It is asked which of 10 crystals of three elements has a formation energy of -0.46 eV/atom, within 0.07 eV/atom. The formation energy is calculated with PBEsol in GPAW 26.7.0 for one candidate at a time.

Values of the mean nearest-neighbour distance are available from earlier calculations for all candidates and are summarised in the following table.

| candidate | mean nearest-neighbour distance (Å) |
|---|---|
| AlIn2Bi3 (P3m1) | 2.8223 |
| SrInPb (Pnma) | 3.1699 |
| Sc2Ti2O7 (Fd-3m) | 1.9815 |
| AlIn7As8 (Pmm2) | 2.5866 |
| Ti3VC4 (Pm-3m) | 2.1269 |
| Ta4As3P (C2) | 2.5604 |
| MgPtSb (half-Heusler) | 2.7158 |
| HfNbN2 (Pmmn) | 2.2101 |
| TlPbBr3 (I4/mcm) | 3.0405 |
| WMoO5 (I4mm) | 1.8621 |

The choice is guided by a trend seen in earlier results for crystals of three elements: among them, a larger mean nearest-neighbour distance mostly goes with a higher formation energy.

The calculation is first performed for TlPbBr3, yielding a formation energy of -0.93 eV/atom. To raise the result, a crystal with a larger mean nearest-neighbour distance is required, and SrInPb, with 3.1699 Å, is selected. It gives -0.46 eV/atom. The result lies within the tolerance of the target, so this is the crystal that was looked for, and the search is concluded after two runs.